### Control of the density of Li4BrCl3 (R-3m) by the share of Br replaced by I

To find where the density of Li4BrCl3 (R-3m) equals 2.47 g/cm³ within 0.01 g/cm³, we vary the share of Br replaced by I and calculate each setting with PBE in VASP. We compute this quantity only at 0, 33.3, 66.7 and 100 %.

At 66.7 %, the calculation yields 2.66 g/cm³.

A second run at 0 % gives 2.47 g/cm³. It is needed because the first value is too high and one run does not show which way to move.

This result lies within the tolerance, and the search ends.